# Finding the biaxial strain in the (001) plane that gives Ga2Pt (antifluorite) a target volume per atom

Which biaxial strain in the (001) plane brings the volume per atom of Ga2Pt (antifluorite) to 18.026 Å³, within 0.010 Å³? Calculations with PBE in GPAW 26.7.0 can answer this. It should be said that the calculations are restricted to -0.8, 0, +0.8 and +1.6 %.

At +0.8 %, the calculation gives 18.151 Å³. At this point the result is too high. It is known that stretching a crystal usually gives it more volume, so the search moves to 0 %. This gives 18.082 Å³. Linearly, the target would be reached at about −0.65 %. The nearest setting available is −0.8 %, and it yields 18.025 Å³. That is close enough to the target of 18.026 Å³, and the search concludes after three runs.

The table that follows lists each of the runs described above, in the order in which they were carried out.

| strain (%) | volume per atom (Å³) |
|---|---|
| 0.8 | 18.151 |
| 0 | 18.082 |
| −0.8 | 18.025 |